Using UPET 0.3.1 and PET-MAD-S 1.6, the density of 12 crystals that contain chlorine is calculated candidate by candidate until one reaches 4.8 g/cm³ within 0.1 g/cm³. Already available for each candidate is its mean atomic mass, as listed here.

| candidate | mean atomic mass (u) |
|---|---|
| BaCaCl2F2 (Imma) | 47.7 |
| Ca2BiCl (P3m1) | 81.1 |
| Rb3KCl2F2 (Pm) | 50.5 |
| RbKSr2Cl6 (Cmmm) | 51.3 |
| Li5NCl2 (R-3m) | 15.0 |
| CsKClF (P4/mmm) | 56.6 |
| K2MgCl4 (I4/mmm) | 34.9 |
| Rb5ICl4 (P4/mmm) | 69.6 |
| In5S5Cl (P2_1/m) | 70.0 |
| Na3LiAgBr2Cl3 (Imm2) | 45.0 |
| CsKScAgCl6 (P4/nmm) | 53.8 |
| KCl (rock salt) | 37.3 |

Among crystals that contain chlorine, earlier results show that the density is mostly higher where the mean atomic mass is higher. This rule guides the search.

To start, we take Li5NCl2, which gives 1.8 g/cm³. Too low, then. Next is In5S5Cl, whose mean atomic mass of 70.0 u is higher, and it yields 4.8 g/cm³. With this crystal the search ends after two runs.